This search looks for the biaxial strain in the (100) plane at which the mean nearest-neighbour distance of LuYO3 (Pnma) comes to 2.224 Å, within 0.002 Å. Each run uses MACE-MPA-0 in MACE. Only the values -1.5, 0, +1.5 and +3 % can be sampled in the calculations.

The starting point is 0 %. It gives 2.199 Å. The last value was too low. It is known that stretching a crystal usually moves its atoms apart. This points to +3 % as the next setting. The run gave 2.223 Å. This value is close enough to the target. The search is complete after two runs.